The target is a lattice parameter a of 4.676 Å for BaGeO3 (P2_12_12_1), with a tolerance of 0.002 Å. The setting varied is share of Ge replaced by Si, and each point is calculated with MACE-MPA-0 in MACE. No settings other than 0, 25, 50, 75 and 100 % can be run.

The search begins at 75 %, with a result of 4.666 Å.
The value is too low, but a single point gives no direction. At 100 % the result is 4.654 Å.
By a linear estimate, the target lies at about 54 %. The next run uses 50 %, the nearest available, and gives 4.676 Å.
That matches the target of 4.676 Å within the tolerance, and the search stops here.